For Si3Ge3N8 (Pm), the task is to find the share of Si replaced by Sn at which the mean nearest-neighbour distance equals 1.89 Å to within 0.01 Å. The runs below are PBEsol calculations done in the unnamed code. Calculations are available at 0, 33.3, 66.7 and 100 % and at no other settings.

At 0 %, the first run gives a value of 1.76 Å. The first run was made at an extreme setting, and the result was below the target. This leaves settings on one side only. We therefore try 66.7 % next and obtain 1.84 Å. The value moved toward the target, though not far enough. So we continue to 100 %, which gives 1.89 Å. With this result close enough to 1.89 Å, the search ends after three runs.